We search among 8 films that contain copper for a crystal with an electron affinity of 3.022 eV, within 0.060 eV. We calculate the electron affinity for one candidate at a time with r2SCAN in GPAW.

Earlier calculations provide the band gap of each candidate, listed in the following table.

| candidate | crystal structure | film | band gap (eV) |
|---|---|---|---|
| CuBr(110) | zinc blende | 4.0 Å | 1.76 |
| Cu2GeSe3(100) | Imm2 | 4.0 Å | 0.81 |
| CuPN2(110) | I-42d | 9.3 Å | 1.72 |
| CuAgCl2(001) | – | 11 Å, Cu at the surface | 0.82 |
| CrCuS2(11-20) | R3m | 6.9 Å | 0.21 |
| CuRhO2(11-20) | R-3m | 6.1 Å | 0.26 |
| CaCuSb(11-20) | P6_3/mmc | 8.8 Å | 1.01 |
| SrCuSb(11-20) | P6_3/mmc | 8.9 Å | 1.05 |

The choice of candidates follows a trend seen in earlier results for films that contain copper. In these, a larger band gap usually comes with a smaller electron affinity. Our first calculation, for Cu2GeSe3(100), gives 4.081 eV. To bring the value down, we move to CuBr(110), which has a larger band gap (1.76 eV). Its result is 3.020 eV. This crystal is therefore the one we look for, and the search ends.